# Mo (bcc): choosing the thickness of a film with (110) faces to reach a target density of states near the Fermi level

The target is a density of states near the Fermi level of 0.75 states/eV per atom for Mo (bcc), with a tolerance of 0.01 states/eV per atom. We vary the thickness of a film with (110) faces and calculate each setting with PBEsol in FLEUR. Before these calculations, the structures were relaxed with a different method, LDA. Keep in mind that calculations can be run only at 6.6, 11, 15.4 and 19.8 Å, so the answer has to be one of these settings.

The search begins at 11 Å, with a result of 0.81 states/eV per atom. The result lies above the target, but a single run says nothing about the direction. A second run at 19.8 Å gives 0.75 states/eV per atom. The result lies within the tolerance, which completes the search after two runs.